Using the unnamed code with r2SCAN, I determine which of 10 films with (11-20) faces that contain selenium has an ionisation energy of 5.942 eV, to within 0.030 eV, by calculating one candidate after another.

Earlier calculations give the following mean nearest-neighbour distance for the candidates.

| candidate | crystal structure | film | mean nearest-neighbour distance (Å) |
|---|---|---|---|
| BeCdHgSe3(11-20) | P3m1 | 8.1 Å | 2.4071 |
| Zn5Te4Se(11-20) | R3m | 4.2 Å | 2.5105 |
| Zn4CdTeSe4(11-20) | R3m | 8.2 Å | 2.4526 |
| Mg4Se3S(11-20) | P-6m2 | 11.1 Å | 2.5271 |
| Zn4SeS3(11-20) | P3m1 | 9.6 Å | 2.3030 |
| Be4CdSe2S3(11-20) | R3m | 7.2 Å | 2.1165 |
| GaCdSbSe(11-20) | R3m | 6.5 Å | 2.5355 |
| Zn2SeS(11-20) | P3m1 | 9.7 Å | 2.3335 |
| MgZnSeS(11-20) | P3m1 | 6.0 Å | 2.3563 |
| Li5Ga5Te8Se2(11-20) | – | 11 Å, Se at the surface | 2.5081 |

Among films with (11-20) faces that contain selenium, a larger mean nearest-neighbour distance has mostly gone with a lower ionisation energy in earlier results. I let this guide my choice.

My first calculation is for Li5Ga5Te8Se2(11-20). It gives 5.424 eV. Too low. The next candidate has a smaller mean nearest-neighbour distance: Zn4SeS3(11-20) (2.3030 Å). The result is 6.199 eV. Drawing a straight line through the last two results gives a mean nearest-neighbour distance of about 2.3710 Å for the target. Of those left, MgZnSeS(11-20) is closest, at 2.3563 Å. The result is 6.325 eV. With MgZnSeS(11-20), the value moved away from the target. This shows that the mean nearest-neighbour distance is not the only thing that counts. I continue. With the result above the target, I go to a larger mean nearest-neighbour distance and calculate Zn4CdTeSe4(11-20) (2.4526 Å). It gives 5.741 eV. The linear estimate points to a mean nearest-neighbour distance of about 2.4195 Å. I take BeCdHgSe3(11-20), whose mean nearest-neighbour distance of 2.4071 Å is nearest among the remaining ones, and get 5.926 eV. With this crystal the target is met, and I end the search after five runs.